The thickness of a film with (001) faces at which the surface energy of HfC (rock salt) reaches 2.146 J/m², within 0.004 J/m², was sought by calculations at the LDA level with Quantum ESPRESSO. For this search, computations are limited to the settings 4.6, 6.9, 9.2 and 11.4 Å.

A first calculation was made at 11.4 Å, yielding 2.112 J/m².

A value below the target was obtained in the first run, which used a setting at one end of the range. The search is therefore continued on the one remaining side, with 6.9 Å. The result is 2.147 J/m². The tolerance is met, and the search is concluded with two runs in total.